# Indium-doped crystals: selection by substitution energy

Search among 15 indium-doped crystals for a substitution energy of 1.4 eV (tolerance 0.2 eV). Each candidate run separately, PBEsol in the unnamed plane-wave code. Earlier calculations give the following change in volume per atom for the candidates.

| candidate | crystal structure | defect | change in volume (%) |
|---|---|---|---|
| CdS | R3m | In-doped, −0.75% biaxial strain in the (111) plane, cell of 32 atoms | 0.8 |
| Ba2ZnAsN | P2_1/m | In-doped, cell of 40 atoms | 1.1 |
| Mg3BiSb | P3m1 | In-doped, −0.8% biaxial strain in the (0001) plane, cell of 30 atoms | 0.6 |
| BaHfN2 | P4/nmm | In-doped, cell of 32 atoms | 0.4 |
| Si3CO8 | C2 | In-doped, cell of 48 atoms | 3.7 |
| LiAg2Sn | Heusler | In-doped, cell of 32 atoms | -0.3 |
| Ti5Ga4 | P6_3/mcm | In-doped, cell of 36 atoms | 1.5 |
| Y3Pt4 | R-3 | In-doped, cell of 28 atoms | 1.4 |
| TiPtSi | Pnma | In-doped, cell of 24 atoms | 2.8 |
| SiGeSn2 | P3m1 | In-doped, cell of 32 atoms | -0.2 |
| Al3GaP2N2 | P3m1 | In-doped, cell of 32 atoms | 1.8 |
| BeAg2SiS4 | I-4 | In-doped, cell of 40 atoms | 2.1 |
| Bi2SeO2 | I4/mmm | In-doped, cell of 25 atoms | -1.2 |
| W3Si5Ge | Fmm2 | In-doped, cell of 27 atoms | 2.4 |
| Ge9Sn | R3m | In-doped, cell of 40 atoms | -0.3 |

Earlier results for indium-doped crystals show that a larger change in volume per atom mostly goes with a higher substitution energy. This guides the choice of candidates here.

In-doped W3Si5Ge first. Result 2.3 eV. Above target. The next candidate, In-doped Al3GaP2N2, has a smaller change in volume per atom of 1.8 % and returns 0.6 eV. Estimate by straight line: change in volume per atom ≈ 2.1 %. Next In-doped BeAg2SiS4 (2.1 %): 1.4 eV. This crystal fits. No further candidates checked.